### Setting the heat capacity at 300 K of CaF2 (fluorite) through the pressure

The aim here is to find the pressure at which CaF2 (fluorite) has a heat capacity at 300 K of 21.5 J/(K·mol of atoms), within 0.1 J/(K·mol of atoms), using PBEsol calculations in Quantum ESPRESSO. The workflow supports runs at the following settings only: 0, 4, 8 and 16 GPa.

The search begins with a run at 0 GPa. The result is 22.6 J/(K·mol of atoms).

The first run used a setting at the end of the available range, and its result was too high. Only settings on one side therefore remain, and the next to try is 8 GPa, which gives 21.5 J/(K·mol of atoms). That is within the tolerance of the target value, and no further runs are needed.